Selecting from crystals of space group I4/m by band gap

There are 15 candidates, all of them crystals of space group I4/m. We want one with a band gap of 2.62 eV, accurate to 0.10 eV. The calculations use r2SCAN, run in VASP 6.6.1. For each candidate, the formation energy is known from earlier work. We list them here.

\begin{tabular}{lr}
\hline
candidate & formation energy (eV/atom) \\
\hline
Au4TeSe5 & 0.063 \\
Cu4Mo & 0.329 \\
Sc4InN5 & -1.740 \\
Sr2NiSeO6 & -1.933 \\
CdPb4Te5 & -0.479 \\
Sr2CuSeO6 & -1.838 \\
HfTiPb2O6 & -2.702 \\
Sr2CuSO6 & -1.877 \\
Sr2HfTiO6 & -3.604 \\
Ir4W & -0.185 \\
Sr2CuTeO6 & -2.080 \\
Ta4N5 & -1.284 \\
Sr2SnPbO6 & -2.214 \\
Sr2TaGaO6 & -3.081 \\
CrNi4 & 0.103 \\
\hline
\end{tabular}

Earlier results for crystals of space group I4/m show a trend. Those with a higher formation energy mostly have a smaller band gap. We use this to guide the choice.

A first calculation for Sr2SnPbO6 yields a band gap of 1.33 eV. Too low. Next comes Sr2HfTiO6, with a lower formation energy of −3.604 eV/atom. It yields 3.11 eV. A linear estimate from the last two results suggests a formation energy of about −3.221 eV/atom. Among those left, Sr2TaGaO6 is nearest, at −3.081 eV/atom. Its result is 4.58 eV. The rule of thumb fails for Sr2TaGaO6. Its result lies further from the target. The formation energy is only a rough guide, and we continue. We are above the target. We therefore move to a higher formation energy. The candidate HfTiPb2O6 has −2.702 eV/atom and gives 2.58 eV. The value matches the target within the tolerance. This crystal is the one sought, found after four runs.